Among 12 crystals of three elements, one with a minimum direct gap within 0.20 eV of 1.26 eV is sought. Calculations are performed with LDA in VASP for a single candidate at a time. The calculations were performed on structures that had been relaxed with PBEsol beforehand.

The candidates are listed below together with their mean atomic mass, which is known beforehand.

\begin{tabular}{lr}
\hline
candidate & mean atomic mass (u) \\
\hline
Cd5Se2S3 (R3m) & 82 \\
ZrHfS4 (I4\_1/a) & 66 \\
SrCu2S2 (I4/mmm) & 56 \\
MgSiN2 (P3m1) & 20 \\
Pb2TeSe (R-3m) & 155 \\
Zn3HgSe4 (Cm) & 89 \\
TiGeO4 (P-3m1) & 31 \\
MgHfF6 (R-3) & 40 \\
NaVO3 (C2/c) & 24 \\
HfWO5 (I4mm) & 63 \\
TaAlO4 (C2/m) & 45 \\
Cd4Te3Se (Pm) & 114 \\
\hline
\end{tabular}

The choice of candidates is guided by earlier results for crystals of three elements, in which a higher mean atomic mass mostly accompanies a smaller minimum direct gap.

MgSiN2 is calculated first. Its minimum direct gap is 1.62 eV. As the result exceeds the target, the next candidate should have a higher mean atomic mass. NaVO3, at 24 u, is chosen and yields 3.20 eV. The value obtained for NaVO3 runs counter to the rule of thumb and lies further from the target. Other influences besides the mean atomic mass are thus at work, and the search goes on. As the result exceeds the target, the next candidate should have a higher mean atomic mass. HfWO5, at 63 u, is chosen and yields 1.39 eV. The calculation for HfWO5 gives 1.39 eV, which meets the target. The search thus ends after three runs.